We have 8 films that contain indium and want one whose surface energy is 1.2 J/m², plus or minus 0.1 J/m². One candidate at a time, we calculate it with PET-OMAD-S in UPET 0.3.1.

The table below lists the mean nearest-neighbour distance for every candidate, taken from earlier calculations.

| candidate | crystal structure | film | mean nearest-neighbour distance (Å) |
|---|---|---|---|
| InAlN2(11-20) | P3m1 | 4.9 Å | 1.9033 |
| AlIn2Sb2As(11-20) | P3m1 | 4.4 Å | 2.6224 |
| Li5In4(11-20) | P-3m1 | 4.7 Å | 2.8606 |
| Ga2In3P5(100) | I-4m2 | 6.1 Å | 2.4419 |
| GaInSb2(11-20) | P3m1 | 6.7 Å | 2.6792 |
| Li3In(100) | I4/mmm | 4.2 Å | 2.7973 |
| In3SbPN(11-20) | P3m1 | 6.1 Å | 2.3769 |
| AlIn2P3(010) | Cc | 18.2 Å | 2.4147 |

We can lean on what is known for films that contain indium. There, those with a larger mean nearest-neighbour distance have mostly shown a lower surface energy, and this guides the choice.

First we calculate AlIn2Sb2As(11-20). The result is 0.4 J/m².

The value is below the target, so we move to InAlN2(11-20), with its smaller mean nearest-neighbour distance of 1.9033 Å. It gives 1.6 J/m².

The value is above the target, so we move to In3SbPN(11-20), with its larger mean nearest-neighbour distance of 2.3769 Å. It gives 0.4 J/m².

Think of it as an interval on the number line, from 1.9033 Å to 2.3769 Å. That's where the mean nearest-neighbour distance ought to be, given the results and the rule behind the search. Every untried candidate lies outside it. The nearest point we actually reached is InAlN2(11-20), at 1.6 J/m², so the search ends there.